I want the biaxial strain in the (001) plane at which BaSrHf2O6 (Fm-3m) has a minimum direct gap of 3.686 eV, to within 0.005 eV. The runs are AM05 calculations in Quantum ESPRESSO 7.5. The geometries come from an earlier relaxation with r2SCAN. Runs are possible at -3.6, -2.4, -1.2 and 0 % only, so I have to work with those points.

The first setting I try is 0 %. Result: 3.698 eV. The first run already sat at an end of the available settings and gave a value that is too high. Only one direction is left to try. I took −2.4 %, which gives 3.639 eV. With the target between the values at −2.4 % and 0 %, I pick −1.2 % between them. It gives 3.671 eV. Search finished with no setting inside the tolerance. −1.2 % and 0 % sit next to each other and their results enclose 3.686 eV. The better of the two is 0 %, giving 3.698 eV. A straight line through both results crosses 3.686 eV at about −0.5 %.